Matching a target maximum gap near the Fermi level within a set of aluminium-doped crystals

A search is made among 12 aluminium-doped crystals for a maximum gap near the Fermi level of 1.075 eV, within 0.100 eV. One candidate at a time is calculated, with GFN1-xTB in tblite 0.8.0. Known distance to the site's neighbours of the candidates, from previous calculations:

| candidate | crystal structure | defect | mean distance to neighbours (Å) |
|---|---|---|---|
| BAs | – | Al-doped, sheet, cell of 32 atoms | 2.31 |
| BN | zinc blende | Al-doped, cell of 54 atoms | 1.77 |
| SiC5 | P3m1 | Al-doped, +0.75% biaxial strain in the (0001) plane, cell of 54 atoms | 1.89 |
| TiSi4C5 | R3m | Al-doped, cell of 40 atoms | 2.08 |
| Si7Ge3 | Cm | Al-doped, cell of 30 atoms | 2.48 |
| TiO2 | P4_2/mnm | Al-doped, +1.2% biaxial strain in the (001) plane, cell of 24 atoms | 1.95 |
| BP | – | Al-doped, sheet, cell of 32 atoms | 2.25 |
| Si5SnC6 | Pm | Al-doped, cell of 24 atoms | 2.08 |
| GeC | P3m1 | Al-doped, cell of 30 atoms | 2.05 |
| Si4SnC5 | Cm | Al-doped, cell of 30 atoms | 2.05 |
| Si5PbC6 | P3m1 | Al-doped, cell of 36 atoms | 2.13 |
| SiC | Imm2 | Al-doped, −3% biaxial strain in the (110) plane, cell of 32 atoms | 2.01 |

The choice was guided by earlier results for aluminium-doped crystals: where the distance to the site's neighbours is larger, the maximum gap near the Fermi level is mostly smaller. For Al-doped TiSi4C5, taken first, the maximum gap near the Fermi level is 0.201 eV. Too low. Next comes Al-doped SiC, whose distance to the site's neighbours is smaller (2.01 Å). Result: 1.097 eV. This crystal matches the target, so the search is stopped. Total: two runs.